Find the biaxial strain in the (001) plane for which the band gap of MgSb2O6 (P4_2/mnm) equals 0.939 eV, within 0.020 eV. The calculations use revPBE+D3(BJ) and run in Quantum ESPRESSO. The crystal structures were relaxed beforehand with PBE. Only the following settings can be computed: -1.5, 0, +1.5 and +3 %.

The first run is at +1.5 %. It gives 1.050 eV. This is too high. One run does not show which way to go. So a second run is made at +3 %. It gives 0.938 eV. This meets the target of 0.939 eV within the tolerance. The search took two runs. If we interpolate between the runs, the value 0.939 eV lies at about +2.99 %.